Finding a crystal with a wanted formation energy among crystals that contain aluminium

This search goes through 11 crystals that contain aluminium to find one with a formation energy of −0.75 eV/atom, within 0.02 eV/atom. The formation energy is calculated with PBE in the unnamed code, one candidate at a time.

The table below collects the volume per atom for all candidates, known from earlier calculations.

| candidate | structure | volume per atom (Å³) |
|---|---|---|
| Al5Sb2As2P | Cm | 25.364 |
| ScAlIn4N6 | Cm | 14.777 |
| TiAl2Rh | I4/mmm | 14.840 |
| TaAlO4 | P1 | 12.851 |
| AlRh | R-3m | 14.255 |
| AlIn | CsCl type | 22.529 |
| Al4CoAg | R-3m | 17.054 |
| Sc2AlGa3N6 | Cm | 10.709 |
| Al2GaInP4 | P-4m2 | 22.148 |
| Ti2AlC | P6_3/mmc | 13.984 |
| Mn4Al4Co3NiSi4 | P-43m | 11.251 |

What do earlier results for crystals that contain aluminium tell us? Mostly, a larger volume per atom goes together with a higher formation energy, and we will let this guide the choice. To start, we calculate AlIn and obtain 0.20 eV/atom. The value lies above the target. A crystal with a smaller volume per atom is therefore next: Al4CoAg, whose volume per atom is 17.054 Å³. It gives −0.18 eV/atom. That is too high, so next is a crystal with a smaller volume per atom: Ti2AlC, at 13.984 Å³. It gives −0.75 eV/atom. This is the crystal we were looking for, so the search is finished.